The aim is to find which of 10 crystals that contain chromium has a formation energy of −0.34 eV/atom, to within 0.08 eV/atom. The formation energy is calculated for one candidate at a time with PBEsol in VASP.

The table below gives the known mean atomic mass of every candidate.

```
candidate	structure	mean atomic mass (u)
Cr3P	I-42m	46.7
CrFeAs2	Pmc2_1	64.4
TiCrCoNiSb2	R3m	76.8
CrAl3O6	R3	22.9
HfCrMo2	P2/m	105.6
Cr3B2	P4/mbm	35.5
CrInCuRu	P4mm	82.9
NaMn3CrO8	P-1	28.3
NbCrB7C	Pm	23.3
Cr2NiS4	C2/m	41.6
```

The choice is guided by earlier results for crystals that contain chromium: in these, the formation energy is mostly higher where the mean atomic mass is higher.

First, HfCrMo2 is calculated: 0.12 eV/atom. Too high, so CrInCuRu is chosen next for its lower mean atomic mass of 82.9 u. Its result is 0.37 eV/atom. Contrary to the rule of thumb, CrInCuRu takes the value further from the target. Evidently the mean atomic mass is not the only factor. As the result is too high, the search moves to a lower mean atomic mass, choosing CrFeAs2 (64.4 u). This gives −0.25 eV/atom. As the result is too high, the search moves to a lower mean atomic mass, choosing Cr3P (46.7 u). This gives −0.40 eV/atom. This is the crystal being sought, so the search ends here.